Task: determine the pressure for which the lattice parameter b of TaVO5 (P2/m) equals 3.6529 Å to within 0.0060 Å, using MACE-MPA-0 calculations in MACE. Restrict the search to 0, 2.5, 5 and 10 GPa, since these are the only settings at which runs can be carried out.

We start at 0 GPa and obtain 3.7669 Å. At present the value is too high. It is known that pressure usually shortens the lattice parameters, so the search moves to 5 GPa. This gives 3.7009 Å.

A linear estimate from the last two runs puts the target near 8.6 GPa. We take the closest setting, 10 GPa, and obtain 3.6557 Å. This is within the tolerance of the target, so the search ends here.